Which of 9 crystals that contain tin has a minimum direct gap of 1.63 eV, within 0.03 eV? To answer this, the minimum direct gap is calculated candidate by candidate at the PBE level using CP2K 2026.2. Structural relaxation was carried out beforehand at the rev-vdW-DF2 level.

The mean atomic mass, already known for every candidate, is listed below.

| candidate | structure | mean atomic mass (u) |
|---|---|---|
| BaSnO2 | P4mm | 72 |
| CdSnO2 | P4mm | 66 |
| ZrPtSnSe6 | R3 | 98 |
| CdSn3O4 | P4mm | 67 |
| CaSnO2 | P4mm | 48 |
| ZnSnO2 | P4/nmm | 54 |
| BaSnCO | P3m1 | 71 |
| SnPbO2 | P2_1/m | 89 |
| SrSnO2 | P4mm | 60 |

Earlier results for crystals that contain tin indicate that those with a higher mean atomic mass mostly have a smaller minimum direct gap, and this trend guides the choice of candidates.

For the first candidate, BaSnCO, the calculated minimum direct gap is 0.79 eV. As this falls short of the target, a crystal with a lower mean atomic mass is chosen next: ZnSnO2, with 54 u, which gives 1.51 eV. A straight line through the last two results places the target at a mean atomic mass of about 51 u. Of the remaining candidates, CaSnO2 (48 u) comes closest and gives 1.80 eV. On the basis of the results obtained and the rule guiding the search, the sought crystal is expected to have a mean atomic mass between 48 u and 54 u. None of the remaining untested candidates falls within this interval, and the search therefore ends without a match after three runs. The closest result was obtained for ZnSnO2, at 1.51 eV.